## On the pressure at which InTe (rock salt) attains a set volume per atom

The pressure is to be found at which InTe (rock salt) has a volume per atom of 27.61 Å³, within 0.10 Å³. Calculations are done with PBE+D3 in GPAW. No settings other than 0, 1.5, 3, 4.5 and 6 GPa are available for runs.

A first run at 3 GPa gives 28.33 Å³. So far the result is too high. It is known that pressure lowers the volume per atom. The next setting was therefore 6 GPa, which gave 27.06 Å³. A straight line through the last two runs reaches the target at about 4.7 GPa. The nearest available setting, 4.5 GPa, gives 27.65 Å³. The target of 27.61 Å³ is met within the tolerance. The search is complete after three runs.